Among 9 crystals of two elements, we search for one with an elastic constant C12 of 146 GPa within 3 GPa, calculating each candidate separately with MACE-MPA-0 in MACE. Earlier calculations provide the volume per atom of each candidate, as listed below.

```
candidate   structure  volume per atom (Å³)
WB2            P6/mmm                 8.754
VH2          fluorite                 6.228
Fe5Pd           P-3m1                12.635
Fe4Pd            R-3m                12.745
Ta2Te5         I4/mmm                50.595
CuAu           P4/mmm                15.107
CaSn3      Cu3Au type                27.190
AlIn        CsCl type                21.894
SnN         rock salt                14.764
```

For crystals of two elements, earlier results show that a larger volume per atom mostly goes with a lower elastic constant C12, and the choice of candidates followed this trend.

1. CaSn3 is calculated first, with a result of 34 GPa.
2. The result is below the target, so we choose a crystal with a smaller volume per atom, namely VH2 (6.228 Å³). It gives 146 GPa.

This crystal is therefore the one the search was looking for.